So for Al4GaAs4P (R3m), we're looking for the biaxial strain in the (0001) plane where the electronic permittivity comes out at 8.758, within 0.010. The runs are r2SCAN, done in the unnamed plane-wave code. Runs are possible at -1, 0, +1 and +2 %. That's the full list.

The first run is at 0 %, and it gives 8.558. We're below the target. Which way to move? One run can't say. So we try −1 %, and get 8.492. That moved us away from the target. So next is +1 %, on the other side. We get 8.646. The straight line through the last two results reaches the target near +2.5 %. So next is +2 %, the closest we have. That gives 8.755. This one is within the tolerance. So we are finished. It took four runs.